Our target is a change in volume per atom of −5.14 % for CoNiSiGe (Pmmm), within 0.20 %, and the setting to vary is the pressure. Each run is a PBEsol calculation in GPAW 26.7.0. The calculations can only be run at a fixed set of settings, however: 3, 6, 9 and 12 GPa.

We begin at 6 GPa, which yields −2.84 %. That is too high, and a single run does not show which way to go, so a second is made at 12 GPa. It gives −5.27 %. Close enough to the target of −5.14 %, that result ends the search.